Calculations with PET-OMAD-S+D3(BJ) in UPET 0.3.1 were used to find the biaxial strain in the (10-10) plane at which the volume per atom of Al4SbAs3 (R3m) is 24.66 Å³, within 0.05 Å³. Only 0, +1.2, +2.4 and +3.6 % can be run, and nothing in between.

I began at 0 % and got 23.62 Å³.
The value so far is too low. Since stretching a crystal usually gives it more volume, the next setting to try is +1.2 %, which gives 23.97 Å³.
Fitting a line through the last two results puts the target near +3.6 %. I ran the nearest setting, +3.6 %: 24.69 Å³.
The target was 24.66 Å³, and this result is within the tolerance, which ends the search.

Each run mentioned above is listed below, in the order it was performed.

| strain (%) | volume per atom (Å³) |
|---|---|
| 0 | 23.62 |
| 1.2 | 23.97 |
| 3.6 | 24.69 |